Target: a lattice parameter c of 5.007 Å for V2Zn2O7 (C2/m), within 0.005 Å. Variable: pressure. Method: PBE in VASP. Runs are possible only at the following settings: 0, 1.5, 3 and 6 GPa.

The search starts at 0 GPa, which gives 5.082 Å. So far the result is too high. It is known that pressure usually shortens the lattice parameters. The next setting is therefore 1.5 GPa, and it yields 5.031 Å. Continuing in the same direction, the next run is at 6 GPa. It gives 4.975 Å. By a linear estimate through the last two points, the target lies at about 3.4 GPa. The next run uses 3 GPa and yields 5.007 Å. This meets the target of 5.007 Å within the tolerance, and the search is complete after four runs.